**A crystal with a chosen ionisation energy from among films that contain tellurium**

Which of 12 films that contain tellurium has an ionisation energy of 5.494 eV, within 0.050 eV? Calculations with PBEsol in VASP 6.6.1 answer this, one candidate at a time. The band gap of each candidate is already known from earlier calculations and is listed in the following table.

| candidate | crystal structure | film | band gap (eV) |
|---|---|---|---|
| AgAuTe(100) | Cmcm | 8.8 Å | 0.56 |
| CaTe(110) | rock salt | 15.6 Å | 1.26 |
| MgCd2Te3(010) | Imm2 | 6.9 Å | 1.80 |
| ZnInAgTe3(010) | Cm | 8.9 Å | 1.18 |
| Sc2GeTe4(100) | I-4m2 | 11.7 Å | 0.46 |
| Cd2SnTeSe2(11-20) | P-3m1 | 4.2 Å | 1.31 |
| LiGaTe2(11-20) | R3m | 6.5 Å | 1.04 |
| Mg5TeS4(11-20) | R-3m | 5.7 Å | 0.17 |
| Ru2Te3Se(010) | – | 13 Å, Se at the surface | 0.22 |
| Zn2HgTe2Se(100) | Imm2 | 8.6 Å | 1.13 |
| Tl2FeGeTe4(100) | I-42m | 8.2 Å | 0.29 |
| Mg2ZnHg2Te5(010) | Cm | 6.8 Å | 1.45 |

In earlier results for films that contain tellurium, the band gap and the ionisation energy have mostly risen together, so that a larger band gap points to a higher ionisation energy. This serves as a guide for the search.

1. For the first candidate, AgAuTe(100), the ionisation energy is found to be 4.877 eV.
2. As the last result is too low, we move to Mg2ZnHg2Te5(010), whose band gap is larger at 1.45 eV, and obtain 5.261 eV.
3. To raise the result, a crystal with a larger band gap is chosen, namely MgCd2Te3(010) at 1.80 eV, and it yields 5.564 eV.

Taken together, the results so far and the rule that guided the search place the wanted crystal at a band gap between 1.45 eV and 1.80 eV. None of the candidates not yet computed falls within that interval, so the search ends here without a match. The closest result was that of MgCd2Te3(010), at 5.564 eV.